### Matching a required surface energy within films with (11-20) faces

Which of 11 films with (11-20) faces has a surface energy of 1.31 J/m², within 0.03 J/m²? The surface energy is calculated with MACE-MPA-0 in MACE, one candidate at a time.

The mean nearest-neighbour distance of each candidate, known from earlier calculations, is listed below.

```
candidate          crystal structure    film  mean nearest-neighbour distance (Å)
Ga5As3P2(11-20)                  R3m   7.9 Å                               2.4069
InNiAuSn(11-20)                 P3m1   4.2 Å                               2.5688
MgCd2O3(11-20)                  P3m1   3.4 Å                               1.9883
ScGaCu2O4(11-20)               P-3m1   4.6 Å                               1.8768
ScInO3(11-20)                    R3c   8.2 Å                               2.0704
ScCuTe2(11-20)                  P3m1   6.3 Å                               2.6638
Sc4GaIn(11-20)                 P-6m2   5.0 Å                               2.8928
SrMg2As2(11-20)                P-3m1  13.2 Å                               2.7542
MgAu2Sn2Pb(11-20)                R3m   6.9 Å                               2.8082
NbSi2C3(11-20)                  P3m1   4.7 Å                               1.8784
WMoN2(11-20)                    P3m1   8.7 Å                               2.0036
```

Within films with (11-20) faces, earlier results show mean nearest-neighbour distance and surface energy mostly moving in opposite directions, a larger mean nearest-neighbour distance with a lower surface energy. This guides the search.

Starting with MgAu2Sn2Pb(11-20) gives a surface energy of 0.51 J/m². The value lies below the target, so WMoN2(11-20) is chosen for its smaller mean nearest-neighbour distance, 2.0036 Å. It yields 1.30 J/m². The result is within the tolerance. This crystal is the one sought, found after two runs.